At which pressure does the lattice parameter b of Co3Pd2Si3Ge2 (Cmmm) reach 25.61 Å, within 0.20 Å? Calculations with PBEsol in the unnamed code answer this. The possible settings are 0, 2, 4 and 8 GPa, and no others.

The first run, at 0 GPa, gives 26.52 Å. The value so far is too high. Since pressure usually shortens the lattice parameters, the next setting is 2 GPa, which gives 25.57 Å. This lies close enough to the target of 25.61 Å, and the search is complete after two runs. Exactly 25.61 Å would follow at roughly 1.92 GPa, interpolated between runs.